To find the biaxial strain in the (110) plane that brings the density of AlPt3 (Cu3Au type) to 16.711 g/cm³ (within 0.020 g/cm³), I ran a series of SevenNet-0 calculations in SevenNet 0.13.0. The only settings I can do runs at are -1.6, -0.8, 0, +0.8 and +1.6 %.

At +1.6 % the first calculation gives 16.595 g/cm³. At this point the value is too low. Since stretching a crystal usually lowers its density, I moved to 0 %, which gave 16.820 g/cm³. A straight line through the last two runs reaches the target at about +0.78 %. The nearest setting I can use is +0.8 %, which gives 16.716 g/cm³. That meets the target within the tolerance, after three runs.